Which of 15 crystals of space group Cmmm has a mean nearest-neighbour distance of 2.040 Å, within 0.020 Å? We calculate the mean nearest-neighbour distance with PBEsol in VASP, one candidate at a time.

Each candidate is listed with its mean atomic mass, which is known beforehand.

```
candidate     mean atomic mass (u)
BaMn3O4                       45.8
La2Sc4GaInN8                  47.1
SrZr2SnO6                     48.5
Co3PtSi8                      49.7
FeCuCl4                       43.5
Nb3Ag                         96.6
Si2SnPbO8                     42.5
VNF                           28.0
HfTi3O8                       37.5
CoNi3                         58.8
ZrTeO4                        47.1
ZrSnS4                        56.4
LaTaO4                        64.0
YNi4Cu                        64.5
Mn3Ni2Pt                      79.5
```

We can use a trend from earlier results for crystals of space group Cmmm: those with a higher mean atomic mass mostly show a larger mean nearest-neighbour distance. The first candidate is SrZr2SnO6, and its mean nearest-neighbour distance comes out as 2.186 Å. The result is too high. Going to a lower mean atomic mass leads us to Si2SnPbO8 (mean atomic mass 42.5 u), with a result of 1.848 Å. From a straight line through the two most recent results, the target corresponds to a mean atomic mass of about 45.9 u. The closest remaining crystal is BaMn3O4 (45.8 u), with a result of 2.030 Å. This crystal meets the target within the tolerance, and no further candidates need to be checked.